In this part I wanted to find out which of 12 crystals that contain zirconium has a formation energy of −0.52 eV/atom, within 0.06 eV/atom. I calculated the formation energy for one candidate at a time with PET-OMat-S in UPET 0.3.1.

I started from earlier calculations of the mean nearest-neighbour distance, which I collected for all candidates in this table:

| candidate | structure | mean nearest-neighbour distance (Å) |
|---|---|---|
| ZrHfMoN3 | P-3m1 | 2.22 |
| Zr3Al3C5 | P6_3/mmc | 2.15 |
| ZrTiTa2Si4 | Pmmm | 2.61 |
| Zr3Si3N8 | R3 | 1.81 |
| ZrHf3Ti2N6 | Pm | 2.20 |
| Zr2HfTiSi4 | Pmm2 | 2.69 |
| ZrFe2Ge2 | I4/mmm | 2.45 |
| Zr6SiSnB | P-62m | 2.73 |
| Li4Zr3Ti | I4mm | 3.00 |
| ScZr2N3 | Immm | 2.27 |
| ZrS | WC type | 2.64 |
| Zr10Al7 | P-31m | 2.84 |

I chose the next candidate based on earlier results for crystals that contain zirconium, where a larger mean nearest-neighbour distance usually comes with a higher formation energy.

The search started with Zr3Al3C5, whose formation energy turned out to be −0.61 eV/atom. The value was too low. I therefore picked ZrHf3Ti2N6, with a larger mean nearest-neighbour distance of 2.20 Å, and got −1.79 eV/atom. Against my expectation, ZrHf3Ti2N6 moved the result away from the target. So other things besides the mean nearest-neighbour distance must play a role, and I carried on. Because the result was too low, I looked for a larger mean nearest-neighbour distance and chose Zr6SiSnB at 2.73 Å. I got −0.53 eV/atom. This crystal matches the target of −0.52 eV/atom within the tolerance, which ended my search.